## Looking for a crystal with a chosen mean nearest-neighbour distance among crystals that contain iridium

In this part I wanted to find out which of 10 crystals that contain iridium has a mean nearest-neighbour distance of 2.45 Å, within 0.03 Å. I calculated the mean nearest-neighbour distance for one candidate at a time with SevenNet-0 in SevenNet. I started from the known mean atomic mass of the candidates, listed below.

```
candidate           mean atomic mass (u)
Ir2Se3 (Pbcn)                      124.3
BaSrIrO4 (I4mm)                     68.7
IrRuSiGe (Pmn2_1)                   98.5
In6IrSi2O8 (Fm-3m)                  62.7
TaPtIrW (Pmm2)                     188.0
IrRu (R-3m)                        146.6
Al5Ni3CuIr (P4mm)                   56.7
IrSi (CsCl type)                   110.2
NiAgIr2 (P4mm)                     137.8
Sr2Ir3O8 (R-3m)                     67.7
```

I chose the next candidate based on earlier results for crystals that contain iridium, where a higher mean atomic mass usually comes with a larger mean nearest-neighbour distance. I started with In6IrSi2O8, which gave 2.00 Å. Because the result was too low, I looked for a higher mean atomic mass and chose IrRu at 146.6 u. I got 2.72 Å. I drew a straight line through my last two results, which reaches the target at a mean atomic mass of roughly 115.1 u. I therefore chose IrSi, whose mean atomic mass is 110.2 u, and got 2.59 Å. The straight line through the two most recent results meets the target at a mean atomic mass of about 71.0 u. The nearest candidate still left was BaSrIrO4 (68.7 u), which gave 2.19 Å. A linear estimate from the last two results pointed to a mean atomic mass of about 95.7 u. I picked IrRuSiGe, with 98.5 u, as the closest remaining crystal and obtained 2.45 Å. This crystal is the one I was looking for, so the search ended there.